Using GPAW with PBEsol, we searched for the pressure that brought the density of NiAu3 (Cu3Au type) to 17.58 g/cm³, within a tolerance of 0.03 g/cm³. Only the settings 0, 2, 4, 6 and 8 GPa were available for the calculations.

The starting point was 0 GPa, with a result of 17.23 g/cm³.

The value obtained so far was too low. Since pressure raises the density, the search moved to 4 GPa, which gave 17.59 g/cm³.

This value fell within the tolerance, so the search was concluded after two runs.

Interpolated between the runs, the value of 17.58 g/cm³ corresponded to a setting of about 3.89 GPa.